Using PBEsol in GPAW 26.7.0, the density is calculated for one candidate after another, in order to find which of 14 crystals of four elements reaches 4.596 g/cm³ within 0.200 g/cm³.

The candidates are listed below together with their known mean atomic mass.

```json
[
  {"candidate": "Sr2TiMnO6", "structure": "P4/mmm", "mean atomic mass (u)": 37.40},
  {"candidate": "TiSnPb2S6", "structure": "Amm2", "mean atomic mass (u)": 77.33},
  {"candidate": "InNiAgAu", "structure": "F-43m", "mean atomic mass (u)": 119.59},
  {"candidate": "Li2CdSi2Sn", "structure": "R3m", "mean atomic mass (u)": 50.20},
  {"candidate": "NaLiGa2Te4", "structure": "P-42c", "mean atomic mass (u)": 84.97},
  {"candidate": "MgMn3Cd2Te6", "structure": "P4/mmm", "mean atomic mass (u)": 98.29},
  {"candidate": "HfTiSn2O8", "structure": "P3m1", "mean atomic mass (u)": 49.31},
  {"candidate": "CoNi2PtSi4", "structure": "P2_1/m", "mean atomic mass (u)": 60.47},
  {"candidate": "CdSnSeS", "structure": "R3m", "mean atomic mass (u)": 85.54},
  {"candidate": "CoNiSiGe", "structure": "Pmn2_1", "mean atomic mass (u)": 54.59},
  {"candidate": "AlB2AsP2", "structure": "I-4m2", "mean atomic mass (u)": 30.91},
  {"candidate": "HfZn2GeO6", "structure": "R3", "mean atomic mass (u)": 47.79},
  {"candidate": "Al4SbAsP2", "structure": "Pm", "mean atomic mass (u)": 45.82},
  {"candidate": "Ca2MgNi3H9", "structure": "P-3m1", "mean atomic mass (u)": 19.31}
]
```

Since earlier results for crystals of four elements show that a higher mean atomic mass mostly accompanies a higher density, this relation serves as a guide in choosing among the candidates.

Starting with MgMn3Cd2Te6, the calculated density is 6.597 g/cm³. Since the value is too high, a candidate with a lower mean atomic mass is chosen, namely TiSnPb2S6 (77.33 u). The calculation gives 4.762 g/cm³. The search is thus complete: this crystal meets the requirement within the tolerance.